Which of 12 crystals of two elements has a maximum lasting d-shell moment of 1.552 μB, within 0.090 μB? We calculate the maximum lasting d-shell moment with PBEsol+DMFT in w2dynamics, one candidate at a time. The structures were not relaxed with the method used for these calculations. They come from an earlier relaxation with PBEsol. DMFT describes the paramagnet at 600 K. The maximum instantaneous d-shell moment of each candidate is known from earlier calculations and is listed in the table below.

```
candidate   structure  max. instantaneous moment of a d shell (μB)
Mn3Al        P6_3/mmc                                        2.384
Al3Ni4         I4/mmm                                        0.962
FeSe        NiAs type                                        2.230
Co7Ni           Fm-3m                                        1.601
MnAu5            Cmmm                                        3.975
Al2Fe5           R-3m                                        2.533
VFe3       Cu3Au type                                        1.885
CrB          I4_1/amd                                        1.861
Fe2Si           P-3m1                                        2.572
Al3Co4         I4/mmm                                        1.497
NiH3             R-3c                                        0.958
FeS         NiAs type                                        1.723
```

We can use a trend from earlier results for crystals of two elements: those with a larger maximum instantaneous d-shell moment mostly show a larger maximum lasting d-shell moment.

First, NiH3 is calculated, with a result of 0.030 μB. Since the result is below the target, the next candidate should have a larger maximum instantaneous d-shell moment. We choose VFe3 (1.885 μB), which gives 0.645 μB. The result is too low. Going to a larger maximum instantaneous d-shell moment leads us to Fe2Si (maximum instantaneous d-shell moment 2.572 μB), with a result of 2.298 μB. A linear estimate from the last two results places the target near a maximum instantaneous d-shell moment of 2.262 μB. The nearest remaining candidate is FeSe (2.230 μB), which yields 1.557 μB. This crystal therefore meets the target of 1.552 μB, and the search is complete.